# WMoN2 (P-6m2): finding the right biaxial strain in the (0001) plane for a target in-plane stress

Looking for the biaxial strain in the (0001) plane that puts the in-plane stress of WMoN2 (P-6m2) at -6.0 GPa to within 1.0 GPa, using PBE calculations in VASP 6.6.1. The available settings are limited to -2, -1, +1 and +2 %, and the answer must be sought among these.

First run at +1 %: 6.1 GPa. -1 % is the next setting to try, since the current value is too high and more stretching needs more tensile stress. It comes out at -6.5 GPa. This falls within the tolerance of the target, and the search ends after two runs.